The target is a mean nearest-neighbour distance of 2.0254 Å for VInO3 (Pnma). A deviation of up to 0.0009 Å is acceptable. We change the biaxial strain in the (010) plane and calculate with PBEsol in the unnamed plane-wave code. Keep in mind that only a few settings are available. They are -0.75, 0, +0.75 and +1.5 %.

At 0 %, the first calculation yields 2.0197 Å. The current value is too low. Here the physics helps, since stretching a crystal usually moves its atoms apart. The next setting is therefore +0.75 %. It gives 2.0257 Å.

We have hit the target within the tolerance. The search is over. One last step is an interpolation between the runs. By that estimate, exactly 2.0254 Å lies at about +0.712 %.